**A target substitution energy among phosphorus-doped crystals that contain selenium**

The aim is to find, among 17 phosphorus-doped crystals that contain selenium, one with a substitution energy of 0.81 eV, within 0.07 eV. Candidates are calculated one after another with MACE-MPA-0 in MACE. Previous calculations provide the change in volume per atom for all candidates:

| candidate | crystal structure | defect | change in volume (%) |
|---|---|---|---|
| Al3CuAs2Se2 | P-4m2 | P-doped, cell of 32 atoms | −0.8 |
| PdPtTe2Se2 | Pm | P-doped, cell of 24 atoms | −0.8 |
| Zn2Cd3Se2S3 | Cm | P-doped, cell of 30 atoms | 0.3 |
| Sn3Te2Se | P-3m1 | P-doped, cell of 24 atoms | −1.7 |
| Zn5HgSeS5 | P3m1 | P-doped, cell of 48 atoms | 0.4 |
| Mg2CdSe3 | Cc | P-doped, cell of 36 atoms | 0.1 |
| Cd6SeS5 | P-3m1 | P-doped, cell of 36 atoms | 0.1 |
| Cd3Te2Se | P3m1 | P-doped, cell of 36 atoms | −0.9 |
| Cd3Se2S | R3 | P-doped, cell of 24 atoms | 0.1 |
| Pb4TeSe2S | Pmmm | P-doped, cell of 32 atoms | −0.5 |
| Cd2TeSe | P3m1 | P-doped, cell of 36 atoms | −1.9 |
| Zn2SeS | P-4m2 | P-doped, cell of 32 atoms | 0.3 |
| Zn2Cd2TeSe3 | Pmm2 | P-doped, cell of 32 atoms | −0.9 |
| Zn6SeS5 | Cm | P-doped, cell of 24 atoms | 0.7 |
| Sn2SeS3 | Imm2 | P-doped, cell of 24 atoms | 0.9 |
| VTl3Se4 | I-43m | P-doped, cell of 32 atoms | −0.9 |
| NiAsSe | P2_13 | P-doped, cell of 24 atoms | −1.3 |

Previous results for phosphorus-doped crystals that contain selenium suggest a link: a larger change in volume per atom mostly comes with a higher substitution energy. The choice of candidates follows this. The search starts with P-doped Zn2Cd3Se2S3, which gives 1.29 eV. That is too high, so the next candidate has a smaller change in volume per atom: P-doped Pb4TeSe2S, with −0.5 %. It gives 1.70 eV. This is against the rule of thumb: P-doped Pb4TeSe2S lies further from the target. Other factors besides the change in volume per atom matter. The search continues. Since the value is too high, P-doped Cd2TeSe is chosen next for its smaller change in volume per atom, −1.9 %. It gives 0.85 eV. This crystal is the one that was looked for, and the search ends after three runs.